This example shows how to search 15 films that contain magnesium for an ionisation energy of 10.872 eV, to within 0.200 eV, by calculating the ionisation energy of one candidate at a time with HSE06@PBE in GPAW. These calculations start from crystal structures that had been relaxed with another method, namely PBEsol.

The table below lists the band gap of each candidate, taken from earlier calculations.

```
candidate          crystal structure                     film  band gap (eV)
CaMgS2(11-20)                   R-3m                    7.7 Å            3.3
MgZn3Se2S2(11-20)               P3m1                    5.9 Å            3.6
Mg2Si(111)              antifluorite                   14.6 Å            0.9
Mg3P2(11-20)                   P-3m1                    8.3 Å            1.6
Mg3Cd2O5(010)                   Immm                    8.9 Å            3.1
Mg5ZnO6(100)                       –  13 Å, Mg at the surface            4.9
MgCd2O3(11-20)                  P3m1                    5.1 Å            2.5
CaMg2Bi2(0001)                 P-3m1                   22.8 Å            1.2
LiMgN(101)                  P4_2/mmc                    8.6 Å            2.2
CaMgO4(001)                   P2_1/c                    5.2 Å            5.0
MgCd2Se3(100)                  I-4m2                    4.3 Å            3.0
MgF2(110)                     rutile                   13.1 Å            8.2
Mg3H2Cl4(100)                 I4/mmm                   10.9 Å            5.4
MgTa2O6(100)                P4_2/mnm                    9.5 Å            5.2
MgZnTe2(11-20)                  P3m1                    4.4 Å            3.6
```

Among films that contain magnesium, a larger band gap has mostly gone with a higher ionisation energy in earlier results, and this helps us decide what to try next.

Our first calculation is for MgCd2O3(11-20), and it gives 6.746 eV. Since the value is too low, we look for a larger band gap. Mg3H2Cl4(100) has 5.4 eV, and its result is 8.310 eV. The result is below the target, so the next candidate should have a larger band gap. We choose MgF2(110), with 8.2 eV, and get 10.769 eV. This is close enough, so this crystal is our answer after three runs.